Selecting from films with (001) faces by ionisation energy

Among 11 films with (001) faces, we look for one with an ionisation energy of 7.0 eV within 0.1 eV. HSE06 calculations in VASP handle one candidate after the other. All structures use geometries that PBEsol relaxed beforehand.

The following table lists the band gap for each candidate, taken from earlier calculations.

```
candidate      crystal structure                     film  band gap (eV)
LiAlO2(001)             P4_12_12                    9.4 Å          5.456
PbSe(001)                      –   9 Å, Pb at the surface          1.338
ZrTiO4(001)                 P2/c                   12.7 Å          3.811
Cs2RbBr3(001)                  –  10 Å, Cs at the surface          5.266
LiGaO2(001)             I4_1/amd                    6.4 Å          2.986
Ca2MgO3(001)                   –  14 Å, Mg at the surface          4.372
PtSnS(001)                 P2_13                   12.2 Å          0.366
YScInN3(001)                   –   10 Å, Y at the surface          1.315
CsRbCl2(001)                   –  14 Å, Rb at the surface          5.876
SiO2(001)               P4_32_12                    5.3 Å          4.984
MnWO4(001)                  P2/c                   10.0 Å          2.655
```

This trend holds for films with (001) faces in earlier results: as the band gap gets larger, the ionisation energy mostly gets higher. It guides which candidate comes next.

The search begins with PtSnS(001), which gives 4.8 eV. The result falls short of the target. We pick LiGaO2(001), with a larger band gap of 2.986 eV, and obtain 6.8 eV. A linear estimate through the last two results gives a band gap of about 3.248 eV for the target. ZrTiO4(001), at 3.811 eV, comes closest among those left and yields 7.1 eV. The result falls within the tolerance of the target, so this crystal is the one sought, found after three runs.